Our target is a volume per atom of 21.984 Å³ for Si3Ge5 (Cm), within 0.020 Å³. We vary the biaxial strain in the (001) plane and calculate each setting with r2SCAN in VASP. At present the workflow accepts just the settings 0, +0.5, +1 and +1.5 %.

Our first run uses 0 % and returns 21.673 Å³. The current value is too low, and stretching a crystal usually gives it more volume. The next run therefore uses +1 % and returns 21.983 Å³. This is within the tolerance, so the search ends.